We want to find the biaxial strain in the (110) plane at which AlP (zinc blende) has a minimum direct gap of 4.01 eV, give or take 0.01 eV. To find it, we run G0W0@PBE calculations in ABINIT 10.8.3. For the geometry, we relied on structures that had already been relaxed with PBEsol. The available settings are limited to -1, -0.5, 0, +0.5 and +1 %.

At 0 %, the first calculation yields 4.12 eV. Too high so far. To see which way the value moves, we make a second run at -0.5 %, which gives 4.14 eV.

The change took us further from the target, so the next setting is +1 %, on the opposite side. It yields 3.90 eV. A straight line through the last two runs reaches the target at about +0.31 %. The nearest setting available is +0.5 %, which gives 4.01 eV. The result is close enough to the target, so we are done after four runs.